This search looks for the share of Nb replaced by V at which NbFeSb (half-Heusler) reaches a Poisson's ratio of 0.296, within 0.002. I ran the calculations with PBEsol in VASP 6.6.1. I can only run calculations at the following settings: 0, 25, 50, 75 and 100 %.

The first run, at 25 %, gave 0.312.

With the value too high and only one run done, I chose 75 % as a probe. It gave 0.337.

I reversed the direction after that step and ran 0 %. The result was 0.295.

The result lies within the tolerance of the target, so no further runs are needed.

Interpolating between the runs, exactly 0.296 would be reached at about 1.5 %.